We want the maximum gap near the Fermi level of AlAgS2 (P3m1) to be 1.94 eV, give or take 0.02 eV. The setting we change is the share of S replaced by Te. Each run is an r2SCAN calculation in the unnamed code. Pick from 0, 2.78, 5.56 and 12.5 %. Those are the only settings we can run.

First run: at 0 %, we get 2.32 eV.

The first run sat at one end of the settings, and the value was too high. There is nowhere to go but the other way. So the next run uses 5.56 %, which gives 1.87 eV.

The target lies between the results at 0 % and 5.56 %. So the next run is at 2.78 %, between the two. It gives 1.93 eV.

That is within the tolerance, so the search stops here.

For exactly 1.94 eV, we would need about 2.71 %, by interpolation between the runs.